Question: at which biaxial strain in the (0001) plane does the strain normal to the plane of Si3N4 (P6_3/m) reach -0.4 %, within 0.1 %? Answered by calculations with PBEsol in VASP 6.6.1. The calculations can be done at -2, -1, +1 and +2 % and at no other settings.

At +2 % the first run gives -0.8 %. So far the value is too low. The next run uses -1 %, chosen because a crystal that is stretched in a plane usually gets thinner across it. It gives 0.4 %. The last two runs, joined by a straight line, put the target near +1.0 %. At +1 %, the nearest setting, the result is -0.4 %. The target was -0.4 %, and this result is within tolerance. Done.